To find which of 10 crystals of two elements has a minimum optical phonon frequency of 71 cm⁻¹ within 5 cm⁻¹, candidates are calculated one at a time with PET-OMat-S in UPET 0.3.1. The following values of bulk modulus come from earlier calculations on the candidates.

| candidate | structure | bulk modulus (GPa) |
|---|---|---|
| Cd7Ge | P4/mmm | 43 |
| Si5Pb | P-1 | 68 |
| WMo3 | P2/m | 259 |
| TaAg5 | C2/m | 108 |
| Co7Ni | Pmm2 | 155 |
| ZnAl4 | R-3m | 74 |
| La3In | Cu3Au type | 37 |
| NiSi | Pnma | 164 |
| PtP2 | C2/c | 126 |
| CoRh | WC type | 141 |

Earlier results for crystals of two elements show that those with a higher bulk modulus mostly have a higher minimum optical phonon frequency. This guides the choice of the next candidate.

First, WMo3 is calculated. Its minimum optical phonon frequency is 134 cm⁻¹. Since the value is too high, the search turns to a lower bulk modulus, choosing Co7Ni (155 GPa). It gives 136 cm⁻¹. The result for Co7Ni moved away from the target, against the rule of thumb, so the bulk modulus is not all that counts. The search continues. To bring the value down, a crystal with a lower bulk modulus is chosen: ZnAl4, at 74 GPa. It gives 68 cm⁻¹. Since the value is within the tolerance, this crystal is the answer, and no further crystals need to be checked.